A survey of crystals that contain molybdenum in search of a wanted mean nearest-neighbour distance

Suppose we need a crystal with a mean nearest-neighbour distance of 2.54 Å, within 0.03 Å, from a set of 11 crystals that contain molybdenum. Calculations with vdW-DF in SIESTA 5.4.2 are done for one candidate after another.

The mean atomic mass of each candidate is already known and is listed below.

| candidate | structure | mean atomic mass (u) |
|---|---|---|
| IrMo | Pmma | 144 |
| W3MoO12 | Pmmm | 52 |
| Li2TiMoO6 | P4/mmm | 25 |
| WMoO6 | P4mm | 47 |
| Nb3W4Mo | Cmm2 | 139 |
| TiCu2Mo | Pmn2_1 | 68 |
| MoSBr | F-43m | 69 |
| TaW2Mo | F-43m | 161 |
| MoSi2C3 | P3m1 | 31 |
| Co3Mo | Cu3Au type | 68 |
| TaW2Mo | Pmmm | 161 |

Earlier results help here. Among crystals that contain molybdenum, those whose mean atomic mass is higher mostly have a mean nearest-neighbour distance that is larger, and this guides the choice. Starting with WMoO6, we obtain 1.83 Å. The value lies below the target, so the next candidate should have a higher mean atomic mass. We choose Nb3W4Mo (139 u) and obtain 2.78 Å. This is too high, so we turn to a crystal with a lower mean atomic mass: MoSBr, with 69 u. It gives 2.54 Å. It matches the target of 2.54 Å, and the search stops with this crystal.